Among 10 films that contain zinc, which one reaches an ionisation energy of 6.12 eV within 0.04 eV? PBEsol+D3(BJ) calculations in SIESTA 5.4.2 test one candidate at a time. The crystal structures were relaxed with PBE beforehand.

The following table lists the band gap for every candidate, taken from earlier calculations.

```
candidate          crystal structure   film  band gap (eV)
ZnSiN2(11-20)                    R3m  7.7 Å            1.2
Zn3GeO4(11-20)                   R3m  5.1 Å            1.5
Zn3Se2S(11-20)                  P3m1  8.0 Å            2.2
Mg2ZnO3(010)                    Immm  4.3 Å            2.5
Zn3HgS4(010)                      Cm  3.9 Å            2.9
MgZn3O4(11-20)                  P3m1  4.9 Å            2.0
MgZn3Se2S2(11-20)               P3m1  6.0 Å            2.6
ZnS(11-20)                       R3m  7.7 Å            2.9
MgZn2CdO4(11-20)                P3m1  8.4 Å            1.4
Zn5TeSeS3(100)                  Imm2  8.0 Å            1.6
```

Among films that contain zinc, a larger band gap has mostly gone with a higher ionisation energy in earlier results, and the search uses this as a guide.

Starting with Zn3GeO4(11-20), the result is 5.73 eV.

Since the value lies below the target, Zn3Se2S(11-20) is chosen next for its larger band gap of 2.2 eV. It yields 5.98 eV.

A straight line through the two latest results gives about 2.6 eV for the band gap. The nearest candidate left, MgZn3Se2S2(11-20) at 2.6 eV, gives 6.04 eV.

This is too low, so the next candidate has a larger band gap: Zn3HgS4(010), at 2.9 eV. It gives 6.10 eV.

This crystal meets the target of 6.12 eV within the tolerance and is the one that was looked for.